Adjusting biaxial strain in the (001) plane to obtain a given density for Ga3AlN4 (Pm)

Using UPET 0.3.1 with PET-MAD-S 1.6, I determine at which biaxial strain in the (001) plane the density of Ga3AlN4 (Pm) is 5.51 g/cm³, to within 0.01 g/cm³. My calculations are restricted to the settings -2.25, -1.5, -0.75 and 0 %, so I cannot evaluate any value in between.

At 0 %, the first calculation yields 5.45 g/cm³. So far the value is too low. It is known that stretching a crystal usually lowers its density. I therefore choose −0.75 % as the next setting and obtain 5.51 g/cm³. This is within the tolerance, so I stop here.